### Searching among tellurium-doped crystals for a target gap between filled and empty levels

We search among 11 tellurium-doped crystals for a crystal with a gap between filled and empty levels of 0.693 eV, within 0.100 eV. We calculate the gap between filled and empty levels for one candidate at a time with HSE06 in the unnamed plane-wave code. For each candidate, the distance to the site's neighbours is known from earlier calculations, as the following table shows.

```
candidate   crystal structure                             defect  mean distance to neighbours (Å)
GaCdSbSe                  R3m         Te-doped, cell of 52 atoms                           2.7954
GeO2                     Pbcn         Te-doped, cell of 24 atoms                           2.0960
SiO2                    I-42d         Te-doped, cell of 24 atoms                           1.9458
Ag3AsS4                Pmn2_1         Te-doped, cell of 32 atoms                           2.7086
ZnGeSb2                 I-42d         Te-doped, cell of 32 atoms                           2.7423
Cu2ZnSnSe4                I-4         Te-doped, cell of 32 atoms                           2.7136
SbS2                        –  Te-doped, sheet, cell of 30 atoms                           2.7483
In2O3                    R-3c         Te-doped, cell of 40 atoms                           2.1794
CaF2                 fluorite         Te-doped, cell of 24 atoms                           2.5432
CdHg2Se2S              Cmc2_1         Te-doped, cell of 36 atoms                           2.7826
Ga4CdSb4Se                R3m         Te-doped, cell of 30 atoms                           2.7673
```

The choice of candidates follows a trend seen in earlier results for tellurium-doped crystals. In these, a larger distance to the site's neighbours usually comes with a smaller gap between filled and empty levels.

The first candidate is Te-doped Ga4CdSb4Se, whose gap between filled and empty levels comes out at 0.000 eV.

To bring the value up, we move to Te-doped Ag3AsS4, which has a smaller distance to the site's neighbours (2.7086 Å). Its result is 1.313 eV.

From a straight line through the two most recent results, the target corresponds to a distance to the site's neighbours of about 2.7363 Å. The closest remaining crystal is Te-doped ZnGeSb2 (2.7423 Å), with a result of 0.000 eV.

Since the result is too low, the next candidate has a smaller distance to the site's neighbours. Te-doped Cu2ZnSnSe4 (2.7136 Å) gives 0.687 eV.

The value matches the target of 0.693 eV within the tolerance, so this crystal ends the search after four runs.